The task is to find, among 13 crystals that contain tin, a crystal with a density of states near the Fermi level of 0.174 states/eV per atom, give or take 0.020 states/eV per atom. We compute the candidates one by one with PBEsol in SIESTA 5.4.2.

Earlier calculations give the volume per atom of each candidate. They are listed below.

| candidate | structure | volume per atom (Å³) |
|---|---|---|
| AgSnF6 | P-1 | 13.817 |
| NiPdSn2 | Pmn2_1 | 17.915 |
| Ag2PdSn | Heusler | 17.469 |
| Ge3Sn5Pb2 | Cm | 32.819 |
| Ni3Sn | Cu3Au type | 12.555 |
| HfSnSe4 | R-3m | 24.267 |
| MgSnAs2 | Ima2 | 22.459 |
| Si3GeSn2 | Imm2 | 25.125 |
| ScAuSn | P6_3/mmc | 20.258 |
| Ni4AgAuSn2 | R3m | 14.642 |
| ScHfSn | P4/nmm | 22.742 |
| AgSn2 | R-3m | 25.200 |
| AuSn4 | Ccce | 25.295 |

Earlier results for crystals that contain tin show that a larger volume per atom mostly goes with a lower density of states near the Fermi level. This guides the choice.

For Si3GeSn2, the first candidate, the density of states near the Fermi level is 0.077 states/eV per atom. Since the result is too low, the next candidate has a smaller volume per atom: MgSnAs2, at 22.459 Å³, giving 0.432 states/eV per atom. A straight line through the last two results puts the target at a volume per atom of about 24.397 Å³. Of the remaining crystals, HfSnSe4 comes nearest (24.267 Å³). It gives 0.374 states/eV per atom. Across three runs, the search did not reach its goal. The data and the guiding rule place the wanted volume per atom between 24.267 Å³ and 25.125 Å³. There is no untried candidate in that interval. The nearest value was 0.077 states/eV per atom, for Si3GeSn2.